We are looking for a crystal among 12 crystals of three elements whose band gap is 5.037 eV, give or take 0.200 eV. Each candidate is calculated separately with PBEsol+D3(BJ) in Quantum ESPRESSO. The crystal structures had been relaxed with PBEsol before these calculations. Before starting, here is the mean atomic mass of every candidate, taken as known.

```
candidate  structure  mean atomic mass (u)
Na4SeS        P4/mmm                  33.8
Cd2HgS3         Imm2                  86.9
Cs2SnI6        Fm-3m                 127.3
La4B2N5         C2/m                  58.8
Mg3Te2Se        Imm2                  67.8
NaInO2          R-3m                  42.5
AlGaO3           R3c                  28.9
Mg2TeSe          R3m                  63.8
CaCO3           R-3c                  20.0
HgZnTe2          R3m                 130.3
AlGa2P3        I-4m2                  43.2
In5C3N        P6_3mc                  69.3
```

The choice is guided by what earlier results show for crystals of three elements: where the mean atomic mass is higher, the band gap is mostly smaller. First we calculate Cs2SnI6 and get 0.000 eV. To bring the result up, we choose CaCO3, whose mean atomic mass of 20.0 u is lower. Its result is 5.023 eV. That matches the target within the tolerance, and the search ends with this crystal.